## Finding the biaxial strain in the (0001) plane at which SiC (R3m) has a desired mean nearest-neighbour distance

To establish the biaxial strain in the (0001) plane at which the mean nearest-neighbour distance of SiC (R3m) equaled 1.8871 Å to within 0.0020 Å, a series of SevenNet-0 calculations was run in SevenNet. Only the settings -1, 0, +1 and +2 % were available for the calculations.

At +2 %, the initial run resulted in 1.9024 Å. The result was too high, so the next setting was taken on the side indicated by the relation that stretching a crystal usually moves its atoms apart. 0 % was then calculated, giving 1.8948 Å. The last step went in the right direction but not far enough, so the next run was made further on, at −1 %. It gave 1.8825 Å. The results for −1 % and 0 %, adjacent among the available settings, enclosed the target of 1.8871 Å, but both missed the tolerance. With 1.8825 Å, −1 % was the closer of the two. A linear estimate between them located the target near −0.6 %.